# A search through crystals of space group P-3m1 that contain nitrogen for a wanted value of elastic constant C33

We look for a crystal with an elastic constant C33 of 578 GPa, give or take 20 GPa, among 15 crystals of space group P-3m1 that contain nitrogen. The calculations use PBEsol in the unnamed code and are done for one candidate at a time.

For each candidate, the volume per atom is available from earlier calculations, as listed here.

```
candidate   volume per atom (Å³)
LaGa2N3                     12.0
YSc2N3                      12.2
Ti3C2N                       9.7
Nb4Si2CN                    13.5
Zr2HfCN2                    12.0
AlWN2                        9.2
VWN2                         9.2
TaMo2C2N                    10.4
ZrVN2                       10.3
Zr2HfN3                     11.7
CrMo3N4                      9.4
Nb3Mo3C2N4                  10.5
ZrCrN2                      10.4
HfTi2N3                     10.0
ZrMo3N4                     10.3
```

For crystals of space group P-3m1 that contain nitrogen, earlier results suggest that the elastic constant C33 tends to be lower when the volume per atom is larger. We let this guide the search.

For the first candidate, LaGa2N3, we obtain an elastic constant C33 of 344 GPa. Since the value is too low, we look for a smaller volume per atom. ZrVN2, at 10.3 Å³, gives 586 GPa. That matches the target of 578 GPa, and the search is complete.